### Biaxial strain in the (0001) plane required for a target density in GaBP2 (P3m1)

This record addresses the following question: at which biaxial strain in the (0001) plane does the density of GaBP2 (P3m1) reach 3.724 g/cm³, within 0.005 g/cm³? The answer is determined by calculations with PET-OMat-S in UPET. Calculations are available only at the following settings: -0.5, 0, +0.5 and +1 %.

The first run, at 0 %, gives 3.694 g/cm³. As stretching a crystal usually lowers its density, and the value obtained so far was too low, the search continued with -0.5 %. The result was 3.725 g/cm³. The search therefore ends, having required two runs in total. For reference, interpolation between the runs gives about -0.484 % for exactly 3.724 g/cm³.